## A crystal with the wanted bulk modulus among crystals that contain zinc

Which of 10 crystals that contain zinc has a bulk modulus of 37.1 GPa, to within 4.0 GPa? I answer it with SevenNet-0 in SevenNet 0.13.0, one candidate after another.

From earlier calculations, the candidates have the following values of formation energy.

```
candidate,structure,formation energy (eV/atom)
Li3ZnSn,R3m,-0.3267
MgZn4O5,R3m,-1.7031
Zn5Te3Se2,Cm,-0.5693
Zn6CdHgSe8,Cm,-0.6275
Li4Mg2ZnCdAg8,P2/m,-0.2170
Zn2In2O5,P6_3/mmc,-1.4772
Mg3ZnS4,Pm-3m,-1.1851
Mg6ZnO7,I4/mmm,-2.5315
Mg3ZnO4,Pm-3m,-2.3857
Zn6As3P,R-3m,-0.0317
```

I let earlier results for crystals that contain zinc guide the choice. In those, the bulk modulus is mostly lower where the formation energy is higher.

Mg6ZnO7 goes first, at 140.9 GPa. Since the result lies above the target, I pick Li3ZnSn, whose formation energy is higher at −0.3267 eV/atom. It gives 37.3 GPa. That is within the tolerance, so this is the crystal the search was for.